The question was which of 10 crystals of space group P-3m1 had an effective hole mass of 1.21 mₑ, within 0.05 mₑ. It was answered by WC calculations in FLEUR MaX-R8.1, one candidate after another. Relaxed structures were taken from prior r2SCAN calculations.

The minimum direct gap of each candidate was known from earlier calculations and is listed below.

\begin{tabular}{lr}
\hline
candidate & minimum direct gap (eV) \\
\hline
CaAl2C2 & 1.81 \\
MgAl2C2 & 2.93 \\
Zr2As2S & 0.78 \\
LaLuAl2O6 & 3.64 \\
BeAl2C2 & 2.95 \\
MgZnO2 & 1.94 \\
LaYAl2O6 & 3.68 \\
K3I2Cl & 3.79 \\
Sr2CaSe3 & 2.75 \\
Sr2CaTe3 & 2.45 \\
\hline
\end{tabular}

Candidates were chosen using a trend seen in earlier results for crystals of space group P-3m1, where a larger minimum direct gap mostly came with a larger effective hole mass.

1. The search began with Sr2CaTe3, whose effective hole mass came out as 0.33 mₑ.
2. Being too low, this pointed to a crystal with a larger minimum direct gap. The choice was K3I2Cl, with 3.79 eV, and it gave 1.20 mₑ.

The value was within the tolerance, so this crystal was taken as the result of the search.